Using GPAW 26.7.0 at the PBE level, we searched for the biaxial strain in its plane giving CdBr2 (single layer) a film height of 3.16 Å, within 0.01 Å. Only -0.75, 0, +0.75 and +1.5 % can be used as settings for the runs.

Starting at 0 %, we obtain 3.13 Å. That is too low, and one run does not show which way to go, so we tried −0.75 % next, which gives 3.16 Å. That is within the tolerance of the target, so the search stops here.